Search over thickness of a hydrogen-capped film with (001) faces for a target band gap in Si (diamond)

Goal: find the thickness of a hydrogen-capped film with (001) faces at which Si (diamond) has a band gap of 1.52 eV within 0.07 eV, using PBE calculations in VASP. Runs are possible only at 4.1, 8.2, 12.2 and 16.3 Å.

At 12.2 Å, the first run gives 1.12 eV.
With the value below target and no direction yet known, a run at 8.2 Å follows and yields 1.50 eV.
This falls within the tolerance, so the search for 1.52 eV ends with two runs.